10 point defects in crystals that contain aluminium are candidates. Target substitution energy: 3.924 eV, within 0.300 eV. Each is calculated in turn with PBEsol in the unnamed code. Change in volume per atom for each candidate, from earlier calculations:

```
candidate    crystal structure                      defect  change in volume (%)
Al6GaP7                     Cm  Ti-doped, cell of 42 atoms                   0.4
Al3GaO6                     Cm  Pb-doped, cell of 30 atoms                   6.1
Al2Ga4P5N                   C2  Si-doped, cell of 36 atoms                  -0.3
RbKAl2F8                  Cmmm  Ga-doped, cell of 24 atoms                   1.9
Al4Ga3P7                   R3m  Cd-doped, cell of 42 atoms                   0.9
Nb2AlN3                   C2/m   O-doped, cell of 36 atoms                   0.0
Y2Al3SiSn                   Cm  Sb-doped, cell of 28 atoms                   0.0
ZnAl2O4                 spinel  Se-doped, cell of 56 atoms                   2.0
Al4SbP3                    R3m  Fe-doped, cell of 32 atoms                  -1.0
Al2Ga4Sb5As               P3m1  Sn-doped, cell of 48 atoms                   0.0
```

For point defects in crystals that contain aluminium, earlier results link a larger change in volume per atom mostly to a higher substitution energy, which guides the next choice.

Beginning with Ti-doped Al6GaP7, the result is 1.030 eV. The result is too low, so Se-doped ZnAl2O4 follows, its change in volume per atom larger at 2.0 %. Result 9.576 eV. By a straight line through the last two points, the target lies near 0.9 % in change in volume per atom. Cd-doped Al4Ga3P7 (0.9 %) is nearest and gives 1.543 eV. The last two results, joined by a straight line, reach the target at a change in volume per atom of approximately 1.2 %. The next candidate is therefore Ga-doped RbKAl2F8 (1.9 %), giving 3.728 eV. This is the crystal sought, found after four runs.